For Pb3O4 (Pbam) I wanted the strain along [010] under uniaxial stress at which the volume per atom reaches 18.31 Å³, within 0.03 Å³. I searched for it with PET-OMat-S calculations in UPET 0.3.1. The available settings are 0, +1.5, +3 and +4.5 %. No runs are possible between or beyond these values.

My first run was at 0 %. It gave 17.79 Å³. The value so far is too low. Since stretching a crystal usually gives it more volume, I moved to +3 %, which gave 18.13 Å³. The last two runs put the target at about +4.6 % on a straight line. At +4.5 %, the nearest available setting, I got 18.32 Å³. Since this lies within the tolerance, no further runs were needed. The search took three runs in total.